Target: a product of resistivity and mean free path of 8.020 ×10⁻¹⁶ Ω m² for Ga2Pt (antifluorite), within 0.006 ×10⁻¹⁶ Ω m², reached by adjusting the biaxial strain in the (110) plane. Each run is a PBEsol calculation in the unnamed plane-wave code. Runs are restricted to the settings -2, -1, 0, +1 and +2 %.

The first run is made at 0 %. Result: 8.075 ×10⁻¹⁶ Ω m².

This lies above the target. For a second point, the run at -2 % gives 8.024 ×10⁻¹⁶ Ω m².

The target is met at -2 %, with 8.024 ×10⁻¹⁶ Ω m², after two runs.